Among 8 crystals of space group P31m, I searched for one with a lattice parameter c of 5.4572 Å, to within 0.0500 Å, calculating candidates one by one with r2SCAN+rVV10 in the unnamed code. I already have the mean atomic mass for all candidates, as follows.

| candidate | mean atomic mass (u) |
|---|---|
| MgCd3Cu2O6 | 48.7 |
| In6SbAs2P3 | 87.8 |
| Mg2Zn3CdSe3S3 | 57.5 |
| SiGe2Pb3C6 | 72.3 |
| MgZn3Cd2Se3S3 | 64.9 |
| MgCd3Co2O6 | 47.9 |
| Ge2SnSe3S3 | 66.3 |
| Zn3Hg3TeSe3S2 | 102.2 |

Among crystals of space group P31m, a higher mean atomic mass has mostly gone with a larger lattice parameter c in earlier results, so I let that guide which candidate to try.

The first candidate is MgZn3Cd2Se3S3, and its lattice parameter c comes out as 6.6963 Å.

To bring the value down I go to a lower mean atomic mass: MgCd3Cu2O6 at 48.7 u gives 5.4660 Å.

I stop at MgCd3Cu2O6, which gives 5.4660 Å, close enough to 5.4572 Å. I needed two runs.